The task is to find the strain along the line at right angles to a shortest lattice vector under uniaxial stress that brings the minimum direct gap of MoTe2 (single layer) to 1.196 eV, within 0.009 eV. Each run uses LDA in GPAW 26.7.0. Only the settings 0, +1.5, +3 and +4.5 % are available for this search.

A first run at 0 % returns 1.250 eV.

The first result, from a setting at the end of the range, lies above the target. The remaining settings all lie on one side, and the search picks +3 % from them. This run returns 1.130 eV.

A straight line through the two latest results meets the target near +1.4 %. The closest available setting is +1.5 %, which gives 1.199 eV.

With this result inside the tolerance, the search concludes after three runs.